Among 12 crystals of space group I4/mmm, a crystal with a density of 18.7 g/cm³, within 0.4 g/cm³, is sought. Candidates are calculated one after the other with PET-MAD-S 1.6 in UPET. The following table gives the mean atomic mass, already known, for each candidate.

\begin{tabular}{lr}
\hline
candidate & mean atomic mass (u) \\
\hline
LuOs2Si2 & 122.3 \\
Zr2NbMo2C5 & 52.7 \\
BaSe2 & 98.4 \\
LaPd2Ge2 & 99.4 \\
Zn3Ru & 74.3 \\
CaPd2As2 & 80.6 \\
Cd2SnF6 & 50.8 \\
Li2SiN2 & 14.0 \\
TaW6 & 183.4 \\
Na4MgTe2Cl2 & 49.2 \\
Rh2IrSn & 129.2 \\
TaNi2 & 99.4 \\
\hline
\end{tabular}

In choosing candidates, use is made of earlier results for crystals of space group I4/mmm, in which a higher density was mostly found where the mean atomic mass was higher. A first calculation was made for TaNi2, giving 12.8 g/cm³. The value is too low. The search moves to a higher mean atomic mass. For Rh2IrSn, with 129.2 u, the result is 14.2 g/cm³. To bring the result up, a candidate with a higher mean atomic mass is needed. The next calculation is for TaW6, with a mean atomic mass of 183.4 u, and gives 18.8 g/cm³. The target of 18.7 g/cm³ is met by this crystal, so the search is ended here.